Screening of crystals that contain silicon for a target formation energy

One of 12 crystals that contain silicon is to be identified whose formation energy comes to −0.8578 eV/atom, within 0.1000 eV/atom. The candidates are calculated in turn with PBEsol in Quantum ESPRESSO. The following table lists the candidates together with their volume per atom, taken from earlier calculations.

| candidate | structure | volume per atom (Å³) |
|---|---|---|
| Hf3SiO8 | Immm | 11.14 |
| CdSiSbAs | I2_12_12_1 | 26.66 |
| Si5Sn3 | P3m1 | 24.73 |
| Si3Ge | P3m1 | 20.60 |
| MgZnSi2N4 | Pc | 10.46 |
| Y2HfSiO7 | Cm | 14.40 |
| Si5Ge9 | R3m | 21.67 |
| Mg2SiO4 | Pnma | 10.41 |
| Sc2CoSiN4 | P-6m2 | 11.26 |
| TiSi5C6 | P3m1 | 10.75 |
| Ti2WMoSi4Ge4 | C2 | 14.34 |
| Si2P2O | Cmc2_1 | 17.98 |

Within crystals that contain silicon, those with a larger volume per atom have in earlier results mostly shown a higher formation energy. The next candidate is chosen with this in mind.

The search begins with MgZnSi2N4. Its formation energy is −1.1210 eV/atom. Being below the target, the result points to a crystal with a larger volume per atom. For Sc2CoSiN4, with 11.26 Å³, the calculation gives −0.8398 eV/atom. Since this crystal matches the target of −0.8578 eV/atom, the search concludes with it.